## Finding the biaxial strain in the (001) plane that gives TaTlO4 (Cmc2_1) the wanted density

Question: which biaxial strain in the (001) plane brings the density of TaTlO4 (Cmc2_1) to 8.473 g/cm³, within 0.020 g/cm³? We use MACE-MPA-0 calculations in MACE 0.3.16 to find out. The available settings are -1.6, -0.8, 0, +0.8 and +1.6 %. No other values can be used.

The first run is at -0.8 %. It gives 8.651 g/cm³. The value so far is too high. Since stretching a crystal usually lowers its density, we move to +0.8 %. It gives 8.482 g/cm³. The result is within the tolerance. The search is done.